Which of the crystals that contain lead has the wanted mean nearest-neighbour distance

Here's a search through 12 crystals that contain lead for a mean nearest-neighbour distance of 2.3999 Å (tolerance 0.0400 Å). Each mean nearest-neighbour distance is a PBEsol calculation in the unnamed code, done one candidate at a time. The table lists the mean atomic mass of each candidate, which was known beforehand:

```
candidate,structure,mean atomic mass (u)
Pb2SeS3,Fmm2,98.3
FePdSn3Pb,C2,120.9
Rb2Pb2IBr2Cl3,Pmm2,97.8
SrTi2PbO6,Pmm2,48.7
MgPb5Te3Se3,P3m1,140.0
La5Pb3Br,P6_3/mcm,155.1
Ti3PbO8,Cmmm,39.9
Li2HgPbTe4,I-42m,116.5
Pb2BiSb3S6O6,P1,70.9
Pb8Te4SeS3,R-3m,146.4
GePb4,R-3m,180.3
Ge5Sn2Pb3,R3m,122.2
```

Among crystals that contain lead, the earlier data show mean atomic mass and mean nearest-neighbour distance mostly rising together: a higher mean atomic mass usually means a larger mean nearest-neighbour distance. The choice of candidates follows that. The first calculation is for SrTi2PbO6. It gives 2.0214 Å. That's too low, so next is a crystal with a higher mean atomic mass: Rb2Pb2IBr2Cl3, at 97.8 u. It gives 3.0166 Å. Going by a straight line through the last two results, the target sits at roughly 67.4 u in mean atomic mass. Next is Pb2BiSb3S6O6 (70.9 u), the closest match left, at 2.2264 Å. After three runs, I have to report that the search came up empty. The results and the search rule both point to a mean atomic mass somewhere between 70.9 u and 97.8 u, and there's no untried candidate in that interval. Pb2BiSb3S6O6's value of 2.2264 Å was the nearest we got.